**Finding the biaxial strain in the (001) plane that gives HfSn3O8 (Cmmm) a target density**

At which biaxial strain in the (001) plane does the density of HfSn3O8 (Cmmm) reach 7.321 g/cm³, within 0.009 g/cm³? We answer this with SevenNet-0 calculations in SevenNet 0.13.0. We can only run the calculation at the following settings: -1.5, -1, -0.5 and 0 %.

Our first calculation is at 0 %. It gives 7.250 g/cm³. So far the result is too low. We know that stretching a crystal usually lowers its density, and this tells us which side to move to. The next setting is −0.5 %, and it gives 7.296 g/cm³. Drawing a straight line through the last two points, we expect the target at about −0.77 %. At −1 %, the nearest setting we can use, the result is 7.341 g/cm³. Neither −1 % nor −0.5 % comes within the tolerance, although the target of 7.321 g/cm³ lies between their results. The closest is −1 %, with 7.341 g/cm³. A straight line between the two results reaches 7.321 g/cm³ at about −0.78 %.